Among 13 crystals that contain hafnium, the aim was to find one with a band gap of 3.7 eV within 0.1 eV. The band gap was calculated for one candidate at a time with PBE in GPAW 26.7.0. The table below gives the formation energy for each candidate, as obtained in previous calculations.

```
candidate           formation energy (eV/atom)
Hf2N (rutile)                            -1.20
HfTiCN (C2/m)                            -1.33
BaSrZrHfO6 (F-43m)                       -3.28
Hf3Ge3N8 (C2)                            -0.64
LiHf4CuS8 (F-43m)                        -1.44
Hf3SnO8 (P4/mmm)                         -2.87
Hf6FeSb2 (P-62m)                         -0.44
HfSiO4 (P6_3mc)                          -2.97
HfCdO3 (R32)                             -2.43
Hf2Nb4C5 (C2)                            -0.80
HfSnO4 (P2/c)                            -2.52
ZrHfGe2O8 (P2)                           -2.43
Sr2ZrHfO6 (Pmna)                         -3.31
```

Earlier results for crystals that contain hafnium showed that those with a higher formation energy mostly had a smaller band gap. This guided the choice of candidates.

The search began with Hf2N, which gave 0.0 eV.

The value was below the target. A crystal with a lower formation energy, Sr2ZrHfO6 at -3.31 eV/atom, was calculated next and yielded 3.7 eV.

With this result, the crystal that was looked for had been found.